At which pressure does the lattice parameter c of Ge2Sn2TeSe3 (P4/mmm) reach 5.8682 Å, within 0.0040 Å? Calculations with PET-OMAD-S in UPET 0.3.1 answer this. The available settings are limited to 0, 0.5, 1 and 2 GPa.

The search starts at 2 GPa, with a result of 5.8151 Å. The current value is too low. It is known that pressure usually shortens the lattice parameters. The next setting is therefore 0.5 GPa, giving 5.8695 Å.

The result is within the tolerance, and the search stops. Exactly 5.8682 Å lies at about 0.536 GPa, by interpolation between runs.